**Crystals that contain boron: locating a target band gap**

The target is a band gap of 2.0 eV, within 0.1 eV, among 13 crystals that contain boron. Each candidate is calculated in turn with r2SCAN+rVV10, using VASP.

Each candidate's formation energy, taken from earlier calculations, is shown in the following table.

```
candidate	formation energy (eV/atom)
AlBSbAs (Pmm2)	0.10
InBN2 (P-62m)	-0.24
InB2As3 (Fmm2)	0.36
ScBN2 (Pmma)	-1.05
AlBAsN (P3m1)	-0.35
AlB2N3 (Cmcm)	-1.14
Sc5BN6 (R32)	-1.77
AlBN2 (R3m)	-1.19
AlBN2 (Aem2)	-1.19
InBP2 (P-3m1)	0.30
GaB5P3N3 (Amm2)	-0.15
TaBC2 (P6_3mc)	0.45
LiB (P6_3/mmc)	-0.22
```

Earlier results for crystals that contain boron show that those with a higher formation energy mostly have a smaller band gap. This guides the choice among the candidates.

The first candidate is GaB5P3N3, with a band gap of 0.8 eV. With the result too low, ScBN2 is chosen for its lower formation energy of −1.05 eV/atom. It returns 0.6 eV. ScBN2 does not follow the rule of thumb: its result lies further from the target. The formation energy is only part of the picture. Since the result falls short of the target, Sc5BN6 follows, its formation energy being lower at −1.77 eV/atom. The result is 2.0 eV. This is the crystal the search was looking for, found after three runs.